**Which of the crystals of space group Imm2 has the longitudinal speed of sound we need**

We are looking among 12 crystals of space group Imm2 for one with a longitudinal speed of sound of 6.524 km/s, to within 0.100 km/s. Each candidate is calculated separately with MACE-MPA-0 in MACE. Each candidate's mean atomic mass is known in advance and given below.

| candidate | mean atomic mass (u) |
|---|---|
| Hf2Ti3C2N3 | 56.7 |
| Al3Co | 35.0 |
| Hf2Ti2TaN5 | 70.4 |
| HfTiNbN3 | 60.2 |
| NbVN2 | 43.0 |
| SiSn | 73.4 |
| NiPtMo | 116.6 |
| Si4Ge3Sn3 | 68.6 |
| LuYAl2O6 | 41.4 |
| Ga2In3P5 | 63.9 |
| CaZn6O7 | 38.9 |
| TaNbCS | 79.5 |

Earlier results for crystals of space group Imm2 show that those with a higher mean atomic mass mostly have a lower longitudinal speed of sound. We use this to guide the choice among the candidates.

We begin with Hf2Ti2TaN5 and obtain 6.180 km/s.

To bring the value up we choose a lower mean atomic mass: HfTiNbN3 has 60.2 u and gives 6.447 km/s.

That is within the tolerance, so this is the crystal we were looking for.